### Target band gap of SiO2 (rutile): scan over strain along [110] under uniaxial stress

The task was to find the strain along [110] under uniaxial stress at which the band gap of SiO2 (rutile) reached 5.436 eV, within 0.010 eV. This was answered with calculations using WC in FLEUR. The crystal structures had been relaxed beforehand with PBEsol. Only the settings -3.6, -2.4, -1.2 and 0 % were accessible to the calculations.

We started at -3.6 %, which gave 5.567 eV. The opening run sat at one end of the range of settings, and its result was too high. That left settings on one side only, and the run at -2.4 % that followed gave 5.520 eV. A straight line through the last two runs reached the target at about -0.3 %. The nearest available setting was 0 %, which gave 5.333 eV. The last two runs, joined by a straight line, pointed to about -1.3 %. The next run was therefore made at -1.2 %, the nearest available setting, and gave 5.437 eV. This met the requirement, and no further runs were made.